The target is an electron affinity of 5.243 eV, with a tolerance of 0.070 eV, among 14 sheets that contain selenium. Each candidate is calculated separately with LDA in SIESTA 5.4.2. These runs start from structures that had already been relaxed with PBE+D3(BJ).

Earlier calculations give the band gap for every candidate, listed below.

| candidate | form | band gap (eV) |
|---|---|---|
| InSb2Se4Br | single layer | 1.2 |
| HfSe2 | turned 180°, Se over Se | 0.5 |
| Ga8Se7S | single layer | 2.0 |
| Pt4SnSe10 | 2 layers | 0.3 |
| ZrSe3 | single layer | 0.2 |
| BiSbTe2Se | 3 layers | 0.3 |
| GeSn2Se6 | 2 layers | 0.3 |
| Ga4Te2SeS | single layer | 1.5 |
| ZrSe2 | 5 layers | 0.2 |
| ZrHfSeS5 | 2 layers | 0.6 |
| ZrHf2Se6 | 3 layers | 0.3 |
| WTeSe | 4 layers | 0.6 |
| MoSe2 | single layer | 1.6 |
| Mo2SeS3 | single layer | 1.7 |

The choice follows a trend seen in earlier results for sheets that contain selenium: those with a larger band gap mostly have a smaller electron affinity.

The first candidate is GeSn2Se6, with an electron affinity of 5.798 eV.

The result is above the target, so I moved to a crystal with a larger band gap, namely ZrHfSeS5 at 0.6 eV. It gives 5.209 eV.

With this result inside the tolerance, the search is complete after two runs.